Search over strain along [0001] under uniaxial stress for a target volume per atom of Al3Ni2 (R-3m)

Calculations with PET-OMat-S, performed in UPET, were used to establish at which strain along [0001] under uniaxial stress the volume per atom of Al3Ni2 (R-3m) came to 13.71 Å³ within a tolerance of 0.01 Å³. Runs were possible only at the following settings: -1, 0, +1 and +2 %.

The search began at 0 %, where the result was 13.61 Å³.

The current value was too low, and because stretching a crystal usually gives it more volume, the search turned to the side this implied. At +2 % the result was 13.71 Å³.

The value was within the tolerance, so the search concluded after two runs.